Crystals of space group P2_1/m: a search by formation energy

Our task is to find, among 11 crystals of space group P2_1/m, a crystal whose formation energy is −0.31 eV/atom, within 0.04 eV/atom. We use rev-vdW-DF2 in VASP 6.6.1 and calculate one candidate after another.

Earlier calculations give us the volume per atom of every candidate, listed here:

| candidate | volume per atom (Å³) |
|---|---|
| CrCoS2Br2 | 20.8 |
| ZrTe3 | 29.1 |
| Hg2SeS | 26.1 |
| PdSeO3 | 15.1 |
| Sn2Se3S | 25.5 |
| Ge3SnSe4 | 24.6 |
| ZrSe3 | 23.9 |
| HfTiTeSe3 | 24.4 |
| ZrS3 | 20.7 |
| Ge4TeSe3 | 24.7 |
| MoSe2 | 21.0 |

Here is a helpful pattern from earlier results: among crystals of space group P2_1/m, the volume per atom and the formation energy mostly rise together. So we let the volume per atom guide our choice. We start with Ge4TeSe3. Its formation energy comes out as −0.19 eV/atom. Since the result is too high, the next candidate should have a smaller volume per atom. We take ZrSe3 (23.9 Å³) and get −1.09 eV/atom. Too low. So we look for a larger volume per atom and choose Ge3SnSe4, at 24.6 Å³. Its result is −0.29 eV/atom. This is the one we were after, with the target of −0.31 eV/atom met, and the search ends after three runs.